Searching films with (11-20) faces for a target ionisation energy

Among 16 films with (11-20) faces, we seek one with an ionisation energy of 7.23 eV, allowing a deviation of 0.09 eV. Each candidate is calculated separately with HSE06@PBE, using GPAW. Structural relaxation was done in a separate, earlier step with PBEsol, and the values here were computed on the resulting structures.

Earlier calculations supply the band gap of the candidates, and the table below gathers these values.

<table>
<tr><th>candidate</th><th>crystal structure</th><th>film</th><th>band gap (eV)</th></tr>
<tr><td>ZnS(11-20)</td><td>P6_3mc</td><td>5.7 Å</td><td>3.88</td></tr>
<tr><td>SnPbSeS(11-20)</td><td>R3m</td><td>4.2 Å</td><td>1.88</td></tr>
<tr><td>Zn2Cd2Te3Se(11-20)</td><td>–</td><td>9 Å, Se at the surface</td><td>2.19</td></tr>
<tr><td>YHSe(11-20)</td><td>P-6m2</td><td>3.8 Å</td><td>1.99</td></tr>
<tr><td>MgSe(11-20)</td><td>wurtzite</td><td>10.5 Å</td><td>3.74</td></tr>
<tr><td>MgCdS2(11-20)</td><td>P3m1</td><td>6.1 Å</td><td>3.57</td></tr>
<tr><td>AlBBiAs(11-20)</td><td>R3m</td><td>7.9 Å</td><td>1.00</td></tr>
<tr><td>MgZnTe2(11-20)</td><td>R3m</td><td>6.6 Å</td><td>2.56</td></tr>
<tr><td>MgZnO2(11-20)</td><td>P3m1</td><td>6.5 Å</td><td>4.00</td></tr>
<tr><td>CaPbS2(11-20)</td><td>R-3m</td><td>6.1 Å</td><td>0.98</td></tr>
<tr><td>Li2HCl(11-20)</td><td>R-3m</td><td>8.3 Å</td><td>4.60</td></tr>
<tr><td>CdPbS2(11-20)</td><td>R-3m</td><td>8.0 Å</td><td>2.02</td></tr>
<tr><td>NaBiS2(11-20)</td><td>R-3m</td><td>8.0 Å</td><td>2.50</td></tr>
<tr><td>MgZnHgS3(11-20)</td><td>P3m1</td><td>4.0 Å</td><td>3.85</td></tr>
<tr><td>AlBPN(11-20)</td><td>R3m</td><td>9.5 Å</td><td>1.86</td></tr>
<tr><td>YNbSN2(11-20)</td><td>P-6m2</td><td>5.5 Å</td><td>2.11</td></tr>
</table>

Earlier results for films with (11-20) faces show that those with a larger band gap mostly have a higher ionisation energy, and this guided the choice of candidates.

A first calculation, for NaBiS2(11-20), returns 5.19 eV. Since the value lies below the target, the search moves to a larger band gap and takes MgZnO2(11-20) (4.00 eV), which yields 7.27 eV. That result matches the target of 7.23 eV, so this crystal is the one that was sought.